Among 11 crystals of two elements, we look for a density of 20.479 g/cm³ within 0.400 g/cm³. Candidates are run one after another with r2SCAN in GPAW.

For guidance, the known mean atomic mass of every candidate is listed here.

| candidate | structure | mean atomic mass (u) |
|---|---|---|
| TlO | I4/mmm | 110.2 |
| HfN | rock salt | 96.2 |
| HfIr3 | Cu3Au type | 188.8 |
| W2Ge | P-31m | 146.8 |
| InFe5 | Cmmm | 65.7 |
| CoTe | NiAs type | 93.3 |
| TaGe | Cmmm | 126.8 |
| Al2Ir | antifluorite | 82.1 |
| AlP | wurtzite | 29.0 |
| TiTa | P4/mmm | 114.4 |
| FeF2 | rutile | 31.3 |

For crystals of two elements, earlier results mostly pair a higher mean atomic mass with a higher density. Candidates are picked with this in mind.

For TlO, the first candidate, the result is 9.127 g/cm³.

Since the result falls short, the next pick has a higher mean atomic mass: HfIr3 at 188.8 u, yielding 20.417 g/cm³.

Here the search ends, since this is the crystal that was looked for.